Using AM05 in SIESTA, we go through 14 crystals that contain germanium one by one, looking for a formation energy of -1.53 eV/atom within 0.08 eV/atom.

The following table gives the known mean atomic mass of each candidate.

```
candidate   structure  mean atomic mass (u)
TiNbSi2Ge2       F222                  57.0
TiGeO4          I-4m2                  30.7
Na4SiGeO6          Cm                  24.1
Mg2GeSnO6          R3                  33.6
Ge3C            P-4m2                  57.5
Si4Ge5Sn          I-4                  59.4
Hf3SiGe2N8         Pm                  58.6
TiNbSiGe         Pmm2                  60.4
Si7Ge9             Cm                  53.1
VSiGe            Fdd2                  50.6
GeSn3           I-42d                 107.2
K2GeSnCl6          Pm                  48.2
GeSb2Te3Se       Imm2                 111.1
SiGe3           P-4m2                  61.5
```

Among crystals that contain germanium, a higher mean atomic mass has mostly gone with a higher formation energy in earlier results. We use that to guide the choice.

We start with Si4Ge5Sn, which gives a formation energy of 0.03 eV/atom. The value lies above the target, and Na4SiGeO6, whose mean atomic mass of 24.1 u is lower, is tried next. The result is -2.05 eV/atom. Following a straight line through the two latest results, we aim for a mean atomic mass of about 32.9 u. That points to Mg2GeSnO6 (33.6 u), which gives -2.04 eV/atom. Below the target. K2GeSnCl6 has a higher mean atomic mass, 48.2 u, and gives -1.52 eV/atom. This crystal meets the requirement, which finishes the search after four runs.